## Which biaxial strain in the (001) plane gives the wanted minimum direct gap for Si2GeO6 (C2)

At which biaxial strain in the (001) plane does the minimum direct gap of Si2GeO6 (C2) equal 4.63 eV, within 0.01 eV? Calculations with PBE in CP2K 2026.2 settle it. Settings are fixed in advance. They are -1.5, 0, +1.5 and +3 %, and runs are possible at these only.

First run: at +1.5 %, the value is 4.69 eV. Too high so far. To find the direction, the next run is at +3 %. The result is 4.63 eV. The result meets the target of 4.63 eV within the tolerance. The search stops after two runs.